This search covers 12 crystals of space group P31m. We seek a band gap of 2.199 eV within 0.090 eV. Each candidate is calculated in turn with PBEsol in VASP 6.6.1. The known mean atomic masses of the candidates are as follows.

| candidate | mean atomic mass (u) |
|---|---|
| SiGe5Sn3C9 | 47.53 |
| Al5InSb6 | 81.69 |
| ScAl3In2N6 | 36.63 |
| AlIn3B2Sb3P3 | 70.94 |
| YSc3Ga3In2N9 | 43.81 |
| Hg3SeS2 | 124.14 |
| Mg3Hg3Se5S | 91.80 |
| Sc6Al3Ga2BN12 | 27.88 |
| Zn6Cd6TeSe2S9 | 68.37 |
| Hf3W2MoC3N3 | 89.76 |
| Al2Ga3SbAs3N3 | 54.31 |
| TaNb2V3N6 | 50.30 |

Among crystals of space group P31m, those with a higher mean atomic mass mostly have a smaller band gap, according to earlier results. The search uses this trend.

The search begins with Zn6Cd6TeSe2S9, which gives 0.934 eV. Below the target, the search moves to a lower mean atomic mass and takes Sc6Al3Ga2BN12 (27.88 u). This gives 2.258 eV. This is the crystal sought. In total, two runs were made.